The question is which of 13 point defects in crystals that contain tellurium has a defect formation energy of 1.1 eV, within 0.1 eV. We calculate the defect formation energy with PBEsol in VASP 6.6.1, one candidate at a time.

Earlier calculations already give the maximum shift of a host atom for every candidate. These values are collected here.

| candidate | crystal structure | defect | max. shift of a host atom (Å) |
|---|---|---|---|
| Al4TeSeS2 | – | Se vacancy, sheet, cell of 31 atoms | 0.33 |
| Cd4TeSeS2 | R3m | Cd vacancy (next to 1 S and 3 Se), cell of 31 atoms | 0.22 |
| BiSbTe2Se | – | Bi vacancy, sheet, cell of 19 atoms | 2.25 |
| Cd3Te2Se | Pm | Cd vacancy (site 6 of 6), cell of 23 atoms | 0.30 |
| Zn2TeS | R3m | Zn-on-Te antisite, cell of 28 atoms | 0.46 |
| Mg2ZnCd2Te5 | Cm | Te vacancy (next to 1 Cd, 2 Mg and 1 Zn), cell of 29 atoms | 1.14 |
| AgInTe2 | R-3m | Te-on-In antisite, cell of 28 atoms | 0.04 |
| GeTe | rock salt | Te-on-Ge antisite, cell of 32 atoms | 0.11 |
| TlMo3Te3 | P6_3/m | C interstitial, cell of 29 atoms | 0.14 |
| Pb4TeSe3 | R-3m | Se vacancy (site 2 of 2), cell of 31 atoms | 0.14 |
| PdPtTe4 | P2_1/c | Pt vacancy, cell of 23 atoms | 0.09 |
| ZnTe | zinc blende | Zn vacancy, cell of 31 atoms | 0.21 |
| Zn3Te2S | P3m1 | Te vacancy (site 2 of 4), cell of 35 atoms | 0.65 |

We let earlier results guide the search. For point defects in crystals that contain tellurium, those with a larger maximum shift of a host atom have mostly shown a higher defect formation energy.

Our first calculation was for the Cd vacancy in Cd4TeSeS2. Its defect formation energy is 3.0 eV.

The result is above the target, which points to a crystal with a smaller maximum shift of a host atom. Next is the Te-on-In antisite in AgInTe2 (0.04 Å), giving 0.6 eV.

A linear estimate from the two most recent results gives a maximum shift of a host atom of about 0.08 Å. The nearest remaining crystal is the Pt vacancy in PdPtTe4, with 0.09 Å, and it gives 0.9 eV.

Too low. We therefore moved to a larger maximum shift of a host atom and took the Zn vacancy in ZnTe, with 0.21 Å. It yields 1.1 eV.

The result lies close enough to 1.1 eV, which makes this crystal the one we wanted. The search ended after four runs.